The question here is which strain along [001] under uniaxial stress brings the transverse strain of Zn3P2 (P4_2/nmc) to 0.6 %, with a tolerance of 0.1 %. The runs were done with PBEsol in VASP. Only the settings -2.4, -1.2, +1.2 and +2.4 % are available for runs.

Starting at +2.4 %, we get −0.8 %. The value so far is too low. Since a crystal that is stretched in one direction usually shrinks across it, the next run uses +1.2 %, which gives −0.4 %.

Still short of the target, so we move on to −1.2 %, which gives 0.4 %. That moved toward the target but not far enough. The next run, at −2.4 %, gives 0.9 %. No setting meets the target of 0.6 %. The neighbouring settings −2.4 % and −1.2 % give results on either side of it, but neither falls within the tolerance. The closer one is −1.2 %, with 0.4 %. A straight line between the two results reaches the target at about −1.7 %.